Target band gap among crystals of four elements

It is to be determined which of 12 crystals of four elements reaches a band gap of 2.409 eV, with a tolerance of 0.100 eV. The calculations are run one candidate at a time in GPAW, with HSE06@PBE. Prior to these calculations, the structures were relaxed with PBEsol. The mean atomic mass is already known for each candidate and is listed below.

```
candidate	structure	mean atomic mass (u)
AlInAg2Te4	I-4	108.5
LaNbSi2O8	I-4m2	34.7
Ba3Sr2CdO6	Pmmm	66.3
ZrHfPb2O6	I4mm	78.0
Ba2CdWO6	Fm-3m	66.7
SrHfGa2O6	Imm2	50.2
BaZnC2O6	R-3m	32.3
Mg2AlTlBr8	Cmmm	76.6
ZrHfGe2O6	Pmm2	51.1
NaP2HO6	R32	18.2
SiGe3Sn2N8	Cm	42.5
BaGeP2O8	C2/m	33.3
```

For crystals of four elements, earlier results indicate that the band gap is mostly smaller when the mean atomic mass is higher. This trend was applied when selecting candidates.

For LaNbSi2O8, the first candidate, a band gap of 4.350 eV is calculated. Since the value is too high, a higher mean atomic mass is looked for. Ba3Sr2CdO6 (66.3 u) is chosen and gives 2.249 eV. With the result below the target, ZrHfGe2O6 is calculated next, as its mean atomic mass of 51.1 u is lower. This yields 2.386 eV. Since the result lies within the tolerance of the target, the search among the crystals is ended here, after three runs.